Search over biaxial strain in the (0001) plane for SiC (R3m). Goal: effective hole mass 0.721 mₑ ± 0.001 mₑ. Each run uses PBEsol in VASP. The available settings are limited to -1.5, -1, -0.5 and 0 %.

The first run, at −0.5 %, gives 0.711 mₑ.

The value is too low, and one run does not show the direction. A second run at 0 % gives 0.618 mₑ.

The last change took the value away from the target. At −1 %, on the other side, the result is 0.719 mₑ.

The step was in the right direction but too small. At −1.5 %, further along, the result is 0.721 mₑ.

The target was 0.721 mₑ. This result is within tolerance, and the search stops here.